Finding the isotropic strain that gives SrTiO3 (cubic perovskite) a target pressure

Runs with PBE in the unnamed code are to find the isotropic strain at which the pressure of SrTiO3 (cubic perovskite) is −5.67 GPa, within 0.50 GPa. Runs are possible only at +0.6, +1.2, +1.8, +2.4 and +3 %.

At +3 % the result is −12.43 GPa. The result so far is too low, and compressing the lattice raises the pressure. +2.4 % is therefore next and gives −10.36 GPa. A straight line through the last two runs reaches the target near +1.04 %. The nearest available setting is +1.2 %, which gives −5.63 GPa. The target of −5.67 GPa is met within tolerance, so the search stops here.